Among 9 crystals that contain carbon, we seek one whose density of states near the Fermi level is 0.25 states/eV per atom, within 0.03 states/eV per atom. Calculations with PBE+D2 in Quantum ESPRESSO check the candidates one at a time. Before these calculations, the structures had been relaxed with PBEsol. We already know the mean atomic mass of all candidates. Here it is.

| candidate | mean atomic mass (u) |
|---|---|
| Ag2Sn2C3 (R3m) | 69.88 |
| Ti2Mo2CN3 (Imm2) | 42.71 |
| CrMoC2 (P-3m1) | 42.99 |
| Cd2Sn2C3 (R3m) | 71.18 |
| GaFe3C (Pm-3m) | 49.85 |
| AlFe3C (Pm-3m) | 41.31 |
| ZnFe3C (Pm-3m) | 48.99 |
| Cr4AlSnC2 (P-6m2) | 47.21 |
| Ge7C (P-43m) | 65.05 |

Among crystals that contain carbon, a higher mean atomic mass mostly goes with a lower density of states near the Fermi level, according to earlier results. The search uses this to pick the next candidate.

1. The search begins with Cr4AlSnC2. The calculation gives 0.91 states/eV per atom.
2. Too high. Ag2Sn2C3 has a higher mean atomic mass, namely 69.88 u, so it comes next. It gives 0.25 states/eV per atom.

That is close enough to 0.25 states/eV per atom. The search among the crystals ends here.